## ZrHfO4 (P-4m2): setting the lattice parameter c by adjusting the pressure

To find the pressure at which ZrHfO4 (P-4m2) has a lattice parameter c of 5.230 Å (within 0.004 Å), I did a series of PET-OMat-S runs with UPET 0.3.1. The set-up only allows runs at 0, 2, 4 and 6 GPa, so I can't check any intermediate values.

I started at 0 GPa, which gave 5.263 Å. So far the value had come out too high. As pressure usually shortens the lattice parameters, the sensible next step was 2 GPa, and that run gave 5.231 Å. That falls within the tolerance, so no further runs were needed.